For 9 crystals of space group P-3m1, the task is to find one whose maximum zone-centre phonon frequency without LO shift equals 484 cm⁻¹ within 20 cm⁻¹, by calculating the maximum zone-centre phonon frequency without LO shift of single candidates in the unnamed plane-wave code with r2SCAN+D3(BJ). The volume per atom of each candidate is known from earlier calculations and is listed below.

| candidate | volume per atom (Å³) |
|---|---|
| Zn2Al2Se5 | 22.15 |
| Y2O3 | 13.40 |
| AlInCu2O4 | 11.62 |
| YCl | 27.71 |
| Mg2SiO4 | 10.28 |
| ZrHf2S6 | 22.48 |
| YI | 35.55 |
| ZrSnTe4 | 31.89 |
| YBr | 30.56 |

Among crystals of space group P-3m1, a larger volume per atom has mostly been found together with a lower maximum zone-centre phonon frequency without LO shift in earlier results, and the search is guided accordingly.

Starting with Y2O3, a value of 509 cm⁻¹ was obtained.

As the last result is too high, Zn2Al2Se5, with a larger volume per atom (22.15 Å³), was calculated next and gave 478 cm⁻¹.

With this result inside the tolerance, the search among the crystals was concluded after two runs.